### Target electron affinity for WS2 (P6_3/mmc): a search over the number of layers

To find the number of layers for which the electron affinity of WS2 (P6_3/mmc) is 3.941 eV (within 0.020 eV), I ran a series of LDA calculations in GPAW. Only 1, 2, 3 and 5 layers can be used as settings.

At 3 layers, the first calculation yields 4.264 eV.

Because the result is too high and a single point gives no direction, the next run was at 5 layers. It yields 4.337 eV.

The last step went in the wrong direction, so I moved to the other side, to 2 layers. It gives 4.169 eV.

Since the last step did not go far enough, I moved on to 1 layer and obtained 3.950 eV.

This is within the tolerance of the target, so I stopped the search here.